### Minimum direct gap across crystals of space group R3m that contain selenium: a targeted search

Among 13 crystals of space group R3m that contain selenium, one is sought whose minimum direct gap lies within 0.040 eV of 0.362 eV. Each candidate is calculated in turn with PBE+D3(BJ) in GPAW 26.7.0. Values of volume per atom from earlier calculations are given for all candidates in the table below.

| candidate | volume per atom (Å³) |
|---|---|
| InSbTeSe2 | 27.3 |
| ZnPbSe2 | 28.1 |
| MoSe2 | 19.6 |
| GaInTeSe | 29.5 |
| ZnCdSe2 | 25.4 |
| WMo3Se4S4 | 18.3 |
| ScInTeSe2 | 26.1 |
| Cd2TeSe | 31.3 |
| GaInSe3 | 25.4 |
| YBiSe2S | 26.8 |
| Mo4Se7S | 19.3 |
| HgPbTeSe | 35.1 |
| InBiSe3 | 26.5 |

The choice is guided by earlier results for crystals of space group R3m that contain selenium: in most of them, a larger volume per atom is accompanied by a smaller minimum direct gap.

The first candidate is Mo4Se7S, and its minimum direct gap comes out at 1.257 eV. Since the value lies above the target, GaInTeSe is chosen for its larger volume per atom of 29.5 Å³. Its result is 0.389 eV. That identifies the crystal in question, and the search stops here.